## Finding a crystal with the right band gap among crystals of space group P3m1 that contain selenium

Among 15 crystals of space group P3m1 that contain selenium, we are looking for one with a band gap of 1.73 eV, within 0.07 eV. We compute the band gap for one crystal after another, using HSE06 in VASP 6.6.1. One thing to keep in mind is that the structures were relaxed with PBEsol before these calculations were done.

The table below gives the mean atomic mass of each candidate, which we know in advance.

<table>
<tr><th>candidate</th><th>mean atomic mass (u)</th></tr>
<tr><td>ZrHfSnSe6</td><td>96</td></tr>
<tr><td>Zn2TeSe</td><td>84</td></tr>
<tr><td>Hg4SeS3</td><td>122</td></tr>
<tr><td>Pb6Te2SeS3</td><td>139</td></tr>
<tr><td>Hg4TeSe3</td><td>146</td></tr>
<tr><td>ZrHfGeSe6</td><td>91</td></tr>
<tr><td>ZnCd3Se2S2</td><td>78</td></tr>
<tr><td>Zn3HgSe2S2</td><td>77</td></tr>
<tr><td>MgZn3Te2Se2</td><td>79</td></tr>
<tr><td>Mg3HgSe2S2</td><td>62</td></tr>
<tr><td>CdHgTeSe</td><td>130</td></tr>
<tr><td>ZrHfSiSe6</td><td>86</td></tr>
<tr><td>ZnHg3Se4</td><td>123</td></tr>
<tr><td>ZnCd3TeSe3</td><td>96</td></tr>
<tr><td>Hg3TeSeS</td><td>140</td></tr>
</table>

For crystals of space group P3m1 that contain selenium, earlier results suggest that a higher mean atomic mass mostly goes with a smaller band gap. That tells us which candidate to try.

Starting with Pb6Te2SeS3, the band gap is 1.33 eV.

With the value below the target, CdHgTeSe is tried next for its lower mean atomic mass of 130 u. The result is 0.16 eV.

That went the wrong way: CdHgTeSe took us away from the target. The mean atomic mass is only a rough guide. With the value below the target, MgZn3Te2Se2 is tried next for its lower mean atomic mass of 79 u. The result is 1.75 eV.

That settles it: this is the crystal we were looking for, found after three runs.